For In2SeS (P-6m2), we need the pressure at which its mean nearest-neighbour distance comes to 2.5673 Å within 0.0008 Å. We find it with PET-MAD-S 1.6+D3(BJ) runs in UPET 0.3.1. Runs can only be done at 0, 0.5, 1 and 1.5 GPa.

A first run at 0 GPa returns 2.5828 Å.

So far the result is too high. Given that pressure usually brings the atoms closer together, 0.5 GPa is the natural next step, and it gives 2.5772 Å.

From a straight line through the two latest results, the target should lie near 1.38 GPa. The closest setting, 1.5 GPa, gives 2.5669 Å.

This lies within the tolerance of the target, so the search ends after three runs.

Below is every run from this study, in chronological order.

```
pressure (GPa)  mean nearest-neighbour distance (Å)
0                                            2.5828
0.5                                          2.5772
1.5                                          2.5669
```